Which share of Br replaced by Cl gives CaBr2 (Pnnm) the wanted lattice parameter c

The lattice parameter c of CaBr2 (Pnnm) was to be brought to 4.26 Å, within 0.01 Å, by choosing the share of Br replaced by Cl. Each run used PBEsol in VASP. Runs were possible only at 0, 25, 50, 75 and 100 %.

At 75 %, the first run gave 4.17 Å.

The value was below the target. With a single run the direction was unknown, so a second run followed at 100 %, giving 4.13 Å.

From a straight line through the last two points, the target lay at about 19 %. A run at the nearest available setting, 25 %, returned 4.26 Å.

This was close enough to 4.26 Å to end the search. In total it took three runs.